# Screening crystals of space group P2_1/m by bulk modulus

Among 12 crystals of space group P2_1/m, one with a bulk modulus of 272.54 GPa, within 9.00 GPa, is sought. Each candidate gets a separate PET-OMAD-S calculation in UPET.

Earlier calculations provide these formation energies for the candidates:

<table>
<tr><th>candidate</th><th>formation energy (eV/atom)</th></tr>
<tr><td>PdPtSi2</td><td>-0.690</td></tr>
<tr><td>Ge2SnN4</td><td>-0.033</td></tr>
<tr><td>Pt2SiGe</td><td>-0.625</td></tr>
<tr><td>ZrTiSi2</td><td>-0.915</td></tr>
<tr><td>Si2CN4</td><td>-0.579</td></tr>
<tr><td>ZrHfIn2</td><td>-0.161</td></tr>
<tr><td>Si2SnN4</td><td>-0.696</td></tr>
<tr><td>Nb4CN</td><td>-0.752</td></tr>
<tr><td>PdSnTe2</td><td>-0.237</td></tr>
<tr><td>TiPtSi2</td><td>-0.637</td></tr>
<tr><td>In6Se7</td><td>-0.472</td></tr>
<tr><td>Zr2TaNbN4</td><td>-1.638</td></tr>
</table>

Earlier results for crystals of space group P2_1/m show that a higher formation energy mostly goes with a lower bulk modulus. This guides the choice.

First calculated is In6Se7: 37.46 GPa. This is too low, so the next candidate has a lower formation energy: Zr2TaNbN4, at -1.638 eV/atom. It gives 266.40 GPa. This crystal is the one sought, and the search ends.